Locating the biaxial strain in the (0001) plane at which TiSiC2 (P3m1) reaches a target volume per atom

The aim is to find the biaxial strain in the (0001) plane that brings the volume per atom of TiSiC2 (P3m1) to 12.04 Å³, within 0.02 Å³. We answer this with PET-OMat-S in UPET. The available settings are limited to -1, 0, +1 and +2 %.

At 0 %, the first calculation yields 11.88 Å³. The current value is too low. Since stretching a crystal usually gives it more volume, the next run uses +1 % and gives 12.04 Å³. This value is within the tolerance, which ends the search.